At which biaxial strain in the (001) plane does the density of WMoO6 (Fm-3m) reach 5.67 g/cm³, within 0.02 g/cm³? I answered this with r2SCAN calculations in GPAW. I have -2.4, -1.2, 0, +1.2 and +2.4 % to choose from when setting up runs, and nothing in between.

The first run, at 0 %, gives 5.74 g/cm³. The result so far is too high. Since stretching a crystal usually lowers its density, I moved to +2.4 %, which gives 5.49 g/cm³. Drawing a straight line through the last two results puts the target near +0.7 %. So next is +1.2 %, giving 5.62 g/cm³. Result of the search: no setting fits. 5.67 g/cm³ falls between the results for the neighbouring settings 0 % and +1.2 %, outside the tolerance of both. Closest is +1.2 % (5.62 g/cm³). A straight line through the two results crosses the target at about +0.7 %.